The search described below seeks the biaxial strain in the (0001) plane at which Zr2Ti2VN5 (R-3m) has a mean nearest-neighbour distance of 2.194 Å, within 0.001 Å, with every run done with SevenNet-0 in SevenNet. Runs are available at -1.6, -0.8, 0, +0.8 and +1.6 % and at no other settings, which means the setting in question can only be one of these.

The search begins at 0 %, where the result is 2.187 Å. It is known that stretching a crystal usually moves its atoms apart. With the current value too low, this pointed the search toward +1.6 %, and the run there gave 2.194 Å. The result is within the tolerance of the target, which concludes the search.